**Search over pressure for a target band gap in H5C9Cl (P-1)**

For H5C9Cl (P-1), we searched for the pressure at which the band gap equals 0.778 eV to within 0.020 eV, using rVV10 as implemented in VASP 6.6.1. Runs could be performed only at 0, 2, 4 and 6 GPa.

At 2 GPa, the first calculation yields 0.940 eV. This is too high, and a single run does not show in which direction to move, so a second run was made at 0 GPa. It gives 1.101 eV. Fitting a straight line to the last two points gives an estimate of about 4.0 GPa. The next run is at the nearest available setting, 4 GPa, and gives 0.775 eV. That result lies within the tolerance, so the search stops after three runs.